## Finding a crystal with a chosen band gap among crystals of space group I-42m

The target is a band gap of 3.51 eV, within 0.20 eV, among 10 crystals of space group I-42m. Calculations with PBE in VASP 6.6.1 were done for one candidate at a time. All structures had first been relaxed with PBEsol, and these relaxed structures were then used for the calculations.

The mean atomic mass of each candidate is already known and is listed in the table below.

```
candidate    mean atomic mass (u)
Zr3TiO8                      37.5
LuYAl2O6                     41.4
MnAu2SnS4                    87.0
NaAg2SbTe4                  108.9
W3P                         145.6
Ta3GeO8                      62.0
SrRu2PbO6                    59.3
La4Mn3FeSi4                  74.1
Zr3GeO8                      39.5
MgZn3Te4                     91.4
```

Among crystals of space group I-42m, previous results show that the band gap is mostly smaller where the mean atomic mass is higher, so the choice was guided by the mean atomic mass.

1. The search started with MnAu2SnS4, giving a band gap of 0.00 eV.
2. The result falls short of the target, so Zr3TiO8 was chosen for its lower mean atomic mass (37.5 u). It gives 3.40 eV.

Since this is within the tolerance, the search ended here with the crystal that was being looked for, having needed two runs.